# Finding a target band gap in crystals that contain silver

This search covers 11 crystals that contain silver. The target is a band gap of 2.6 eV, within 0.1 eV, and each candidate gets its own revTPSS run in VASP 6.6.1. The structures were relaxed beforehand with r2SCAN. We already have the mean atomic mass for each crystal, listed below.

| candidate | structure | mean atomic mass (u) |
|---|---|---|
| Cs2InAgI6 | Fm-3m | 124.99 |
| LiAgCl2 | R-3m | 46.43 |
| InAgS2 | I-42d | 71.70 |
| Al2AgAuO4 | C2/m | 52.85 |
| CsRbAg2F6 | P4/mmm | 54.81 |
| In3AgAs2Te2 | P-4m2 | 107.17 |
| Y3AgAs2Te2 | P-4m2 | 97.45 |
| AgInTe2 | I-42d | 119.47 |
| CaAg | Cmcm | 73.97 |
| Ag3PO4 | R3c | 52.32 |
| Li4Ag2BiSb | P-4m2 | 71.78 |

Earlier results show a trend for crystals that contain silver. A higher mean atomic mass usually comes with a smaller band gap. We choose candidates with this in mind.

The first candidate is Cs2InAgI6. Its band gap comes out as 0.0 eV.

That falls short. A lower mean atomic mass should help, so we take LiAgCl2 with 46.43 u. It yields 2.6 eV.

This crystal fits, and the search is done after two runs.